Calculations with LDA, carried out in CP2K, are used to find the biaxial strain in the (11-20) plane that brings the volume per atom of Co3Sn2S2 (R-3m) to 14.554 Å³, within 0.020 Å³. The data cover the settings -3, -2, -1 and 0 % and no others.

Starting at 0 % yields 14.716 Å³. The value so far is too high. Since stretching a crystal usually gives it more volume, the next setting is -2 %, on the side this points to. It gives 14.381 Å³. On a straight line through the previous two results the target falls at about -1.0 %. Running at -1 %, the nearest setting, gives 14.542 Å³. That result meets the target of 14.554 Å³ within the tolerance, so no further runs are needed.